The task is to tune the strain along [100] under uniaxial stress for Ge4Te3Se (Pm) until its band gap is 0.274 eV, give or take 0.006 eV. Each run is a G0W0@HSE06 calculation in VASP. The structures used here come from an earlier relaxation with r2SCAN+rVV10. Only -1.6, -0.8, 0, +0.8 and +1.6 % can be used as settings.

At 0 %, the first run gives 0.294 eV. Too high. With one point the direction is unclear. A second run at +1.6 % gives 0.240 eV. A straight line through the last two runs reaches the target at about +0.59 %. The nearest available setting is +0.8 %. It gives 0.262 eV. The search ends without a match. The target of 0.274 eV falls between the results for 0 % and +0.8 %. These are neighbouring settings, but both miss the tolerance. We report +0.8 %, which gives 0.262 eV. Linear interpolation puts the target near +0.50 %.